## Crystals that contain boron: finding a crystal by its band gap

Which of these 8 crystals that contain boron reaches a band gap of 3.455 eV? A miss of up to 0.200 eV is allowed. We compute the band gap of one candidate after another, using LDA (VWN) in FLEUR MaX-R8.1. The calculations used structures already relaxed with a different method, rVV10. The table below gives the known mean atomic mass of each candidate.

```json
[
  {"candidate": "BN", "structure": "P6_3/mmc", "mean atomic mass (u)": 12},
  {"candidate": "BN", "structure": "wurtzite", "mean atomic mass (u)": 12},
  {"candidate": "InBP2", "structure": "P-6m2", "mean atomic mass (u)": 47},
  {"candidate": "AlBN2", "structure": "P-6m2", "mean atomic mass (u)": 16},
  {"candidate": "GaBP2", "structure": "P-6m2", "mean atomic mass (u)": 36},
  {"candidate": "BN", "structure": "Fmm2", "mean atomic mass (u)": 12},
  {"candidate": "BN", "structure": "rock salt", "mean atomic mass (u)": 12},
  {"candidate": "BN", "structure": "P-6m2", "mean atomic mass (u)": 12}
]
```

Earlier results for crystals that contain boron show a pattern. Those with a higher mean atomic mass mostly have a smaller band gap. This guides our choice. InBP2 comes first. Its band gap is 0.000 eV. The result is below the target. We move to AlBN2, with a lower mean atomic mass of 16 u. Its result is 2.317 eV. The value falls short. We choose BN (P6_3/mmc) next, since its mean atomic mass, 12 u, is lower. It gives 3.459 eV. BN (P6_3/mmc) meets the target with 3.459 eV. The search took three runs.